### Finding a wanted band gap within crystals that contain indium

The target was a band gap of 8.45 eV, within 0.20 eV, among 12 crystals that contain indium. Calculations used mBJ in VASP, one candidate at a time. The geometries came from an earlier relaxation with PBEsol.

Known values of the mean atomic mass for the candidates were as follows.

```
candidate,structure,mean atomic mass (u)
AlGa4InN6,Cm,42.06
AlInCu2O4,P-3m1,41.61
Al2InF9,P4/mmm,28.31
GaInSbP,Pm,84.32
ScAl4Ga2InO12,Pm,29.96
GaInN2,P3m1,53.14
Ga3In4As7,C2,85.21
In2Cu2SeS3,C2,66.49
GaInSb2,P-4m2,107.02
KInH2O2,Pm,31.32
ScInO3,Cm,41.55
GaInCu2O4,P-3m1,46.95
```

The choice of candidates followed a trend seen in earlier results for crystals that contain indium: where the mean atomic mass was higher, the band gap was mostly smaller.

First, AlGa4InN6 was calculated. Its band gap came out as 2.54 eV.

Below target, so the search moved to a lower mean atomic mass: Al2InF9 (28.31 u) gave 8.33 eV.

With this result inside the tolerance, the crystal was identified and no further candidates were examined. The search used two runs.